Search for the biaxial strain in its plane that yields a target electron affinity in BiSbTe3 (single layer)

A target electron affinity of 4.663 eV for BiSbTe3 (single layer), within 0.030 eV, is approached by varying the biaxial strain in its plane, with each run computed using PBEsol+D3(BJ) in GPAW. All calculations were carried out on structures previously relaxed with LDA. Calculations were restricted to 0, +0.8, +1.6 and +3.2 %.

The search is started at 0 %, where 4.106 eV is obtained. The value from the first run at an extreme setting was found to be too low, which left settings on one side only. +1.6 % was taken next and gave 4.385 eV.

Linear estimation based on the last two runs gives a setting of about +3.19 %. The run at +3.2 %, the closest available, results in 4.644 eV. The result falls within the tolerance, and the search was terminated at this point.

The calculations described above are collected below, ordered as they were performed.

```
strain (%)  electron affinity (eV)
0                            4.106
1.6                          4.385
3.2                          4.644
```